**Density among crystals that contain magnesium**

This search looks for a crystal among 12 crystals that contain magnesium whose density comes to 4.693 g/cm³, to within 0.080 g/cm³. Each is calculated in turn with PBE in VASP 6.6.1.

Mean atomic mass, already available, per candidate:

| candidate | structure | mean atomic mass (u) |
|---|---|---|
| Mg3Sn3N | P3m1 | 63 |
| Mg2Zn3Te5 | R3m | 88 |
| Mg2GeN3 | R-3m | 27 |
| Mg3CdS4 | P1 | 39 |
| Mg3Te2O | P4/mmm | 57 |
| MgSiSe3 | cubic perovskite | 58 |
| Mg2ZnS3 | I-4m2 | 35 |
| Mg4SiS2 | I4/mmm | 27 |
| Mg2O5 | P-6m2 | 18 |
| Mg3TiN3 | P6_3/m | 23 |
| Mg3BiSb | P4mm | 81 |
| Mg6NbSi | Amm2 | 33 |

Among crystals that contain magnesium, earlier results link a higher mean atomic mass to a higher density in most cases. The search uses this to pick the next candidate. The first crystal calculated is Mg2GeN3, with a density of 4.332 g/cm³. Result too low. Next candidate Mg2ZnS3, mean atomic mass 35 u, higher than before. Result 2.634 g/cm³. Against expectation, Mg2ZnS3 lands further from the target. So mean atomic mass is not the only factor. Result too low. Next candidate Mg3BiSb, mean atomic mass 81 u, higher than before. Result 4.524 g/cm³. The last two points, joined by a straight line, reach the target at mean atomic mass ≈ 85 u. Next Mg2Zn3Te5 (88 u): 4.663 g/cm³. Match found after four runs: this is the crystal that was sought.